**Selection of a crystal by minimum direct gap from crystals of space group C2/m**

Which of 11 crystals of space group C2/m has a minimum direct gap of 1.025 eV, within 0.080 eV? We calculated the minimum direct gap with LDA in GPAW, one candidate at a time. The structures entering these calculations had been optimized with PBE. For all candidates, the mean atomic mass is known in advance, as listed below.

| candidate | mean atomic mass (u) |
|---|---|
| Pb5Se3S2 | 133.7 |
| Sn3Pb4Te7 | 148.4 |
| Ti3SiO8 | 25.0 |
| SiGe3O8 | 31.2 |
| Rb2LaLuS4 | 76.6 |
| ZnSnO3 | 46.4 |
| TiZnTl2S4 | 81.3 |
| GaBiO3 | 65.3 |
| GaInO3 | 46.5 |
| ZnSiO3 | 28.3 |
| Sc5In2N7 | 39.5 |

The choice of candidates was guided by earlier results for crystals of space group C2/m, in which a higher mean atomic mass mostly goes with a smaller minimum direct gap.

1. The search started with Pb5Se3S2, whose minimum direct gap comes out as 0.382 eV.
2. As the result falls short of the target, we turned to a crystal with a lower mean atomic mass, namely Rb2LaLuS4 (76.6 u), which yields 2.303 eV.
3. With the value above the target, the search moved to TiZnTl2S4, a crystal with a higher mean atomic mass (81.3 u), which gives 0.428 eV.

With the target set at 1.025 eV, the search did not yield a matching crystal. The rule applied throughout, together with the results obtained, constrains the mean atomic mass of the wanted crystal to lie between 76.6 u and 81.3 u. None of the candidates not yet examined falls in this window, and the best approximation remains TiZnTl2S4, with 0.428 eV.